The volume per atom of AlP (zinc blende) should reach 28.1 Å³ within 0.5 Å³. The share of P replaced by Sb is varied to find the point. Method: PBE, program: VASP. The choice is limited to 0, 33.3, 50, 83.3 and 100 %. Runs at other settings are not possible.

The first run is at 33.3 %. It gives 23.6 Å³. Below target. With one point the trend is unknown, so 83.3 % is tried next. Result: 28.4 Å³. The target was 28.1 Å³. This result is within the tolerance. No further runs are needed.